# Searching crystals of space group R3c for a chosen shear modulus

Among 11 crystals of space group R3c, we look for one with a shear modulus of 51.9 GPa, to within 3.0 GPa. Each candidate is calculated in turn with MACE-MPA-0, using MACE 0.3.16.

Before choosing, we list the formation energy of each candidate, which earlier calculations have already provided.

| candidate | formation energy (eV/atom) |
|---|---|
| AlInS3 | -0.74 |
| Ag3AsO3 | -0.63 |
| NaBiO3 | -1.25 |
| AlInO3 | -2.39 |
| AlInSe3 | -0.59 |
| NaTaO3 | -2.81 |
| LiBiO3 | -1.36 |
| CuSnO3 | -1.26 |
| MgSiO3 | -2.73 |
| DyGaO3 | -2.83 |
| YGaO3 | -2.80 |

In earlier results for crystals of space group R3c, the formation energy and the shear modulus mostly move in opposite directions: a higher formation energy tends to come with a lower shear modulus. This informs which candidate we take.

1. For DyGaO3, the first candidate, the shear modulus is 63.0 GPa.
2. Since the value is too high, we pick a candidate with a higher formation energy. That is AlInO3, at -2.39 eV/atom, which yields 91.3 GPa.
3. Contrary to the rule of thumb, AlInO3 took us further from the target. The formation energy alone does not decide the outcome, and we carry on. We are above the target, so we move to a higher formation energy and take CuSnO3 (-1.26 eV/atom). The result is 37.6 GPa.
4. The straight line through the two most recent results meets the target at a formation energy near -1.56 eV/atom. So LiBiO3 is next, at -1.36 eV/atom, and it gives 50.3 GPa.

So this is the crystal in question, and no further candidates need to be checked.